# Search of crystals of space group P1 for a wanted band gap

The question is which of 12 crystals of space group P1 has a band gap of 1.18 eV, within 0.05 eV. The band gap is calculated with PBEsol in VASP 6.6.1, one candidate at a time. For all candidates, the mean atomic mass is known beforehand:

```
candidate	mean atomic mass (u)
La9Pd2Pt4	149.56
ZnCd3HgTe5	124.12
AlGa3In2Sb3As3	87.99
Al6GaBP8	30.64
Hg4Te2SeS	146.07
MgIn2SnAs4	84.04
Zn2CdHg7Te10	146.17
In4Te3S3	93.83
AlIn4SbAs3P	86.38
TiO2	26.62
GaInAu2S6	77.08
MgZnCd2Se4	78.80
```

For crystals of space group P1, earlier results suggest that a higher mean atomic mass usually comes with a smaller band gap, so the choice follows that trend.

Starting with Hg4Te2SeS, the result is 0.00 eV. With the last result too low, AlGa3In2Sb3As3 follows (mean atomic mass 87.99 u, which is lower), and it gives 0.00 eV. The value falls short, so the choice falls on Al6GaBP8, which has a lower mean atomic mass of 30.64 u. It gives 1.21 eV. Close enough: this is the crystal that was wanted.